Ru (fcc): dependence of the density on biaxial strain in the (111) plane

Target: a density of 12.28 g/cm³ (tolerance 0.02 g/cm³) for Ru (fcc), adjusted through the biaxial strain in the (111) plane. Method: r2SCAN, VASP. Within this data set, the setting takes the values -1, -0.5, 0, +0.5 and +1 % only.

The first run, at 0 %, gives 12.33 g/cm³. It is known that stretching a crystal usually lowers its density. As the value so far is too high, the next run used +1 % and yielded 12.15 g/cm³. A straight line through the last two runs reaches the target at about +0.28 %. The nearest available setting is +0.5 %, which gives 12.24 g/cm³. The search ends without a setting within the tolerance. The target of 12.28 g/cm³ falls between the results at 0 % and +0.5 %, which are neighbours. Of these, +0.5 % comes closest with 12.24 g/cm³. A linear estimate puts the target at about +0.28 %.